Calculations with PBEsol, carried out in Quantum ESPRESSO for one candidate after another, are used to find which of 15 crystals of two elements has a minimum direct gap of 2.2 eV within 0.2 eV. The structures used here are those obtained from a preceding relaxation with rev-vdW-DF2. The table below lists the mean atomic mass of each candidate, which is already known.

```json
[
  {"candidate": "SiC (P-6m2)", "mean atomic mass (u)": 20},
  {"candidate": "Ge5O6 (P2_1/c)", "mean atomic mass (u)": 42},
  {"candidate": "SiC (wurtzite)", "mean atomic mass (u)": 20},
  {"candidate": "PbS (Cmcm)", "mean atomic mass (u)": 120},
  {"candidate": "PbS (P6_3mc)", "mean atomic mass (u)": 120},
  {"candidate": "GeSe (R3m)", "mean atomic mass (u)": 76},
  {"candidate": "BN (Fmm2)", "mean atomic mass (u)": 12},
  {"candidate": "PbS (rock salt)", "mean atomic mass (u)": 120},
  {"candidate": "WTe2 (P6_3/mmc)", "mean atomic mass (u)": 146},
  {"candidate": "SiC (zinc blende)", "mean atomic mass (u)": 20},
  {"candidate": "Sn5O6 (P2_1/c)", "mean atomic mass (u)": 63},
  {"candidate": "BN (P-6m2)", "mean atomic mass (u)": 12},
  {"candidate": "PbO (P4/nmm)", "mean atomic mass (u)": 112},
  {"candidate": "GeS (Pnma)", "mean atomic mass (u)": 52},
  {"candidate": "BN (P6_3/mmc)", "mean atomic mass (u)": 12}
]
```

Within crystals of two elements, earlier results show the minimum direct gap mostly falling as the mean atomic mass rises, so that a higher mean atomic mass points to a smaller minimum direct gap. This guides the selection. Calculated first, PbS (P6_3mc) has a minimum direct gap of 0.6 eV. Being too low, the value points to a lower mean atomic mass. Accordingly, Sn5O6 (63 u) is calculated next, giving 1.8 eV. According to a straight line through the two most recent results, the target corresponds to a mean atomic mass of about 44 u. Of the crystals not yet calculated, Ge5O6, with 42 u, lies nearest, and it gives 2.1 eV. With this result inside the tolerance, the search among the crystals stops here.